For ZrTi3Si3Ge (Pm), which biaxial strain in the (001) plane brings the volume per atom to 15.678 Å³, within 0.030 Å³? Each trial is a PBEsol calculation in VASP 6.6.1. The available settings are -1.6, -0.8, 0, +0.8 and +1.6 %. There are no runs at any other setting.

The first run is at 0 % and gives 15.534 Å³.

We know that stretching a crystal usually gives it more volume. With the current value too low, that points to +0.8 %, and the run there gives 15.675 Å³. That is close enough to 15.678 Å³, within the tolerance, so the search ends after two runs.